**Screening of point defects in crystals that contain gallium for a given maximum gap near the Fermi level**

We sought the crystal among 13 point defects in crystals that contain gallium whose maximum gap near the Fermi level is 1.16 eV, within 0.05 eV. The maximum gap near the Fermi level was calculated for one candidate at a time with PBE in VASP.

For each candidate, the distance to the site's neighbours has been calculated previously. The values are collected below.

\begin{tabular}{lrrr}
\hline
candidate & crystal structure & defect & mean distance to neighbours (Å) \\
\hline
Al3Ga2SbAs4 & R3m & Cd-doped, cell of 30 atoms & 2.64 \\
AlGaInP3 & Imm2 & Sn-doped, cell of 30 atoms & 2.69 \\
Ga3InO6 & Cm & 16.7\% Pb & 2.19 \\
Ga6AsN5 & P31m & Si-doped, cell of 36 atoms & 1.82 \\
Al3Ga3AsP5 & P1 & Pb-doped, cell of 36 atoms & 2.70 \\
Al5GaAs6 & Pmm2 & 20\% Mg & 2.63 \\
Ga4GeO8 & C2/m & Zn-doped, cell of 26 atoms & 2.09 \\
AlGa3P4 & P-4m2 & Si-doped, cell of 32 atoms & 2.41 \\
Al3Ga3As2P4 & Pmm2 & Sb-doped, cell of 24 atoms & 2.60 \\
Nb3Ga3N8 & Pm & Sn-doped, cell of 28 atoms & 2.09 \\
Al2Ga2GeO8 & C2/m & N-doped, cell of 26 atoms & 1.85 \\
Zn2Al3GaO8 & R-3m & Cu-doped, cell of 28 atoms & 1.99 \\
Ga5In2P7 & R3m & 6.67\% Zn & 2.40 \\
\hline
\end{tabular}

For point defects in crystals that contain gallium, earlier results indicate that the maximum gap near the Fermi level is mostly smaller where the distance to the site's neighbours is larger. The choice of candidates follows this trend. Zn-doped Ga4GeO8 was calculated first and gave a maximum gap near the Fermi level of 1.93 eV. To lower the result, the next candidate needed a larger distance to the site's neighbours. Al5GaAs6 with 20% Mg, with 2.63 Å, gave 1.02 eV. A linear estimate from the last two results places the target near a distance to the site's neighbours of 2.55 Å. The closest remaining candidate is Sb-doped Al3Ga3As2P4 (2.60 Å), which gave 1.10 eV. With the result below the target, we turned to Si-doped AlGa3P4, whose distance to the site's neighbours of 2.41 Å is smaller. It yielded 1.28 eV. The search ended without a match. Given the results so far and the rule that guided the search, the wanted crystal should have a distance to the site's neighbours between 2.41 Å and 2.60 Å. None of the untried candidates falls within this interval. The closest result was that of Sb-doped Al3Ga3As2P4, at 1.10 eV.